The task: among 8 crystals of space group I4/m, find one with a lattice parameter a of 5.39 Å, within 0.05 Å. Each candidate takes a CHGNet 0.3.0+D3(BJ) calculation in the chgnet package, run one after another. This table lists the known mean atomic mass of each candidate.

```
candidate  mean atomic mass (u)
Ca2ScAsO6                 29.60
Ca2ScNbO6                 31.40
Ca2ScVO6                  27.20
Ba2CaWS6                  69.09
Ca2ScPO6                  25.21
Ca2ScSbO6                 34.29
AsF5                      28.32
Sr2NiWO6                  51.38
```

For crystals of space group I4/m, earlier results suggest that the lattice parameter a is mostly larger when the mean atomic mass is higher. We let this guide the search. Candidate one is Ca2ScPO6, and its lattice parameter a is 5.26 Å. The result is below the target, so we move to a higher mean atomic mass. The crystal AsF5, at 28.32 u, gives 6.59 Å. A linear estimate from the last two results points to a mean atomic mass near 25.51 u. The closest remaining candidate is Ca2ScVO6, at 27.20 u, which gives 5.41 Å. After three runs, Ca2ScVO6 reaches 5.41 Å, which meets the target of 5.39 Å.